### Locating the pressure at which HfTiNb2O8 (Pm) attains a given lattice parameter b

At what pressure does the lattice parameter b of HfTiNb2O8 (Pm) reach 3.018 Å, within 0.003 Å? We answer this with r2SCAN calculations in VASP 6.6.1. Runs are limited to 0, 2, 4 and 8 GPa, and no intermediate settings are available.

A first calculation is made at 0 GPa and gives 3.038 Å.

Physically, pressure usually shortens the lattice parameters. As the value so far is too high, the next run was made with 2 GPa, which yields 3.031 Å.

A linear estimate from the last two results places the target near 5.7 GPa. We therefore run at 4 GPa, the closest available setting, and obtain 3.025 Å.

A straight line through the last two runs reaches the target at about 6.3 GPa. The nearest available setting is 8 GPa, which gives 3.012 Å.

None of the available settings gives a result within the tolerance of the target value. The target, 3.018 Å, lies between the results for 4 GPa and 8 GPa, which are adjacent settings. The closest result is 3.012 Å, for 8 GPa, and a straight line between the two results meets the target at about 6.2 GPa.

For reference, every run discussed so far is summarised below, in the order in which it was made.

```
pressure (GPa),b (Å)
0,3.038
2,3.031
4,3.025
8,3.012
```